At what pressure is the minimum direct gap of CaCdHg6S8 (P-42m) equal to 0.335 eV, within 0.010 eV? We answer with PBE runs in VASP. The available settings are limited to 0, 2, 4 and 8 GPa.

Run 1, at 0 GPa, gives 0.228 eV.

Too low already at the end setting: this leaves only the settings on one side. Trying 2 GPa next gives 0.287 eV.

By a straight line through the last two runs, the target lies at about 3.6 GPa. Running 4 GPa, the closest available, yields 0.339 eV.

The run at 4 GPa gives 0.339 eV, close enough to 0.335 eV. That ends the search after three runs.